Reaching a target mean nearest-neighbour distance in Si7C (Pm) by adjusting the strain along [100] under uniaxial stress

For Si7C (Pm), the aim is a mean nearest-neighbour distance of 2.140 Å, within 0.001 Å. The strain along [100] under uniaxial stress is varied, and each setting is calculated with PBE in GPAW. Runs can be carried out at -4.5, -3, -1.5 and 0 %, and at no other setting.

At -4.5 %, the first calculation gives 2.124 Å.

So far the value is too low. The relevant fact is that stretching a crystal usually moves its atoms apart. Accordingly, -1.5 % is tried next. Its result is 2.140 Å. This meets the target of 2.140 Å within the tolerance. Two runs were needed in total.